Screening crystals of space group R-3 for a target refractive index at 589 nm with excitons

To find which of 12 crystals of space group R-3 reaches a refractive index at 589 nm with excitons of 1.893 (within 0.020), candidates were run one by one with HSE06+BSE in VASP. Relaxation of the crystal structures had been carried out with r2SCAN beforehand. Known values of mean atomic mass for all candidates are given in the following table.

| candidate | mean atomic mass (u) |
|---|---|
| SrHfO3 | 62.8 |
| La2AlInO6 | 51.6 |
| CsAlC2O6 | 28.0 |
| SrTiO3 | 36.7 |
| MgSnO3 | 38.2 |
| La2ZnSiO6 | 46.7 |
| RbAlC2O6 | 23.2 |
| KTaO3 | 53.6 |
| HfCdO3 | 67.8 |
| HfZnF6 | 44.7 |
| MgGeO3 | 29.0 |
| KAlC2O6 | 18.6 |

Within crystals of space group R-3, the mean atomic mass and the refractive index at 589 nm with excitons have tended to rise together: those with a higher mean atomic mass mostly have a higher refractive index at 589 nm with excitons. This informs the choice.

1. The first candidate is RbAlC2O6, and its refractive index at 589 nm with excitons comes out as 1.669.
2. With the result too low, the search moves to MgSnO3, whose mean atomic mass is 38.2 u, a higher value. It yields 1.992.
3. From the last two results, a linear estimate calls for a mean atomic mass of roughly 33.6 u. Next is SrTiO3, with 36.7 u, returning 2.184.
4. The result for SrTiO3 moved away from the target, against the rule of thumb, so mean atomic mass is not all that counts. The search continues. With the result too high, the search moves to CsAlC2O6, whose mean atomic mass is 28.0 u, a lower value. It yields 1.694.
5. A straight line through the last two results puts the target at a mean atomic mass of about 31.5 u. Of the remaining candidates, MgGeO3 comes nearest (29.0 u), and it gives 1.904.

This is the crystal the search was looking for, so it ends here.